The search covers 13 crystals that contain ruthenium, looking for a formation energy of -0.428 eV/atom give or take 0.030 eV/atom. Each candidate is calculated in turn, with RPA@r2SCAN in VASP 6.6.1. Relaxation of the structures was done first, with r2SCAN. The table lists the mean atomic mass of each candidate, which is already known.

| candidate | structure | mean atomic mass (u) |
|---|---|---|
| Al2Ru | P4/mmm | 52 |
| TaInRu2 | Heusler | 124 |
| Al4Ni3Ru | P4/mmm | 48 |
| Al6PtRu5 | C2/m | 72 |
| IrRu3 | Imm2 | 124 |
| PtRu | WC type | 148 |
| Ta3Ru | Fm-3m | 161 |
| RuWO4 | Cmmm | 58 |
| TaRuSb | half-Heusler | 135 |
| IrRu | WC type | 147 |
| TiAl2Ru | F-43m | 51 |
| Ta2Ru | I4/mmm | 154 |
| Al2Ru | Fddd | 52 |

Earlier results suggest a rule for crystals that contain ruthenium. Those with a higher mean atomic mass mostly show a higher formation energy, and the next candidate is picked accordingly.

For Ta3Ru, the first candidate, the formation energy is -0.222 eV/atom. Too high. The next candidate should have a lower mean atomic mass, so TaRuSb (135 u) is tried. It gives -0.437 eV/atom. Target met: TaRuSb gives -0.437 eV/atom. The search took two runs.